At what strain along [100] under uniaxial stress does the transverse strain of ZrCl4 (P2/c) reach -0.66 %, within 0.07 %? We answer this with PBE+D3(BJ) calculations in GPAW. We can carry out calculations at -2.4, -1.2, +1.2 and +2.4 %, and at no other settings.

The run at -1.2 % comes out at 0.38 %. The value so far is too high. Since a crystal that is stretched in one direction usually shrinks across it, the next run uses +1.2 %, which gives -0.34 %.

Linearly, the target should lie near +2.3 %. The closest setting available is +2.4 %, and it gives -0.65 %. At +2.4 % the result, -0.65 %, meets the target. The search needed three runs.